## Looking among crystals that contain zinc for one with a given effective hole mass

Among 11 crystals that contain zinc, I looked for one with an effective hole mass of 0.475 mₑ (within 0.030 mₑ), calculating the candidates one after another with GLLB-SC in GPAW 26.7.0. The crystal structures were relaxed beforehand with PBE. The table below lists the minimum direct gap for each candidate, taken from earlier calculations.

| candidate | minimum direct gap (eV) |
|---|---|
| MgZn5O6 (P3m1) | 2.6 |
| ZnCdTe2 (R3m) | 1.2 |
| MgZn3SeS3 (Pm) | 3.3 |
| MgZnCd2Te4 (I-4) | 2.0 |
| Zn5Hg3S8 (P3m1) | 1.3 |
| MgZnSe2 (P3m1) | 2.8 |
| Zn3Pb3TeSe3S2 (P31m) | 2.2 |
| Zn5Te3Se2 (Cm) | 1.5 |
| MgZnO2 (R-3m) | 4.9 |
| Zn3CdO4 (Cm) | 1.7 |
| Zn4HgTe5 (Imm2) | 1.0 |

For crystals that contain zinc, earlier results show that the effective hole mass is mostly larger where the minimum direct gap is larger, so the search follows that trend.

Starting with MgZnCd2Te4, the calculation gives 0.278 mₑ.

The result is too low, so a crystal whose minimum direct gap is larger comes next. That is MgZnSe2 (2.8 eV), which gives 0.417 mₑ.

Following a linear estimate based on the last two results, a minimum direct gap near 3.1 eV should hit the target. Among the candidates left, MgZn3SeS3 (3.3 eV) is nearest and gives 0.468 mₑ.

This crystal fits the requirement, so no further candidates need to be checked.